The runs below search for the pressure that gives TiMoN2 (P-6m2) a maximum zone-centre phonon frequency without LO shift of 631.9 cm⁻¹, allowing 2.0 cm⁻¹ either way. They were done with PBEsol in SIESTA. Calculations exist at 0, 3, 6 and 9 GPa. Settings in between were not run.

The first setting tried is 9 GPa, and the result is 640.9 cm⁻¹. The search started at one end of the available settings. That first value is too high, so the remaining candidates all lie on one side, and 6 GPa comes next. Its result is 631.6 cm⁻¹.

The result is within the tolerance, so the search stops here. An interpolation between the runs puts the setting for exactly 631.9 cm⁻¹ at about 6.10 GPa.